## Target band gap within crystals of space group I-4: candidate search

Sought is the crystal among 10 crystals of space group I-4 with a band gap of 2.32 eV, within 0.10 eV. The band gap is calculated one candidate at a time with PBEsol in VASP. From previous calculations, the formation energy is available for each candidate. These values are given below.

```json
[
  {"candidate": "ZnCdSnPbAs4", "formation energy (eV/atom)": -0.030},
  {"candidate": "Li2GePbS4", "formation energy (eV/atom)": -0.737},
  {"candidate": "MgCo4O5", "formation energy (eV/atom)": -1.086},
  {"candidate": "TiHg2Se4", "formation energy (eV/atom)": -0.453},
  {"candidate": "CaMgInAgSe4", "formation energy (eV/atom)": -0.904},
  {"candidate": "Ba2WMoO8", "formation energy (eV/atom)": -2.669},
  {"candidate": "BaCaTiSnO6", "formation energy (eV/atom)": -2.770},
  {"candidate": "SiGeSn2O8", "formation energy (eV/atom)": -1.921},
  {"candidate": "MgAu2SnS4", "formation energy (eV/atom)": -0.406},
  {"candidate": "HfSiSn2O8", "formation energy (eV/atom)": -2.407}
]
```

In choosing among the candidates, use is made of the observation that, for crystals of space group I-4, a higher formation energy mostly goes with a smaller band gap.

1. For MgCo4O5, the first candidate, the band gap comes out as 0.00 eV.
2. Too low. A lower formation energy is chosen next, that of BaCaTiSnO6 (−2.770 eV/atom), which yields 2.94 eV.
3. A straight line through the last two points meets the target at a formation energy of about −2.415 eV/atom. The nearest remaining crystal is HfSiSn2O8 (−2.407 eV/atom), which gives 2.32 eV.

The search ends with HfSiSn2O8, whose value of 2.32 eV meets the target of 2.32 eV after three runs.